We determine, with PBEsol in VASP 6.6.1, the share of P replaced by Sb at which GaAlP2 (Cm) attains a density of 3.205 g/cm³ to within 0.080 g/cm³. Calculations are available only at 0, 33.3, 50, 83.3 and 100 %.

Starting at 100 % gives 4.877 g/cm³. The first run, at an extreme setting, gave a value too high, so only settings on one side remain. 50 % is next and gives 4.263 g/cm³. The step went the right way but not far enough, so 33.3 % follows. It gives 3.989 g/cm³. The last step did not go far enough. The next run, at 0 %, gives 3.247 g/cm³. This satisfies the tolerance, and the search is complete after four runs.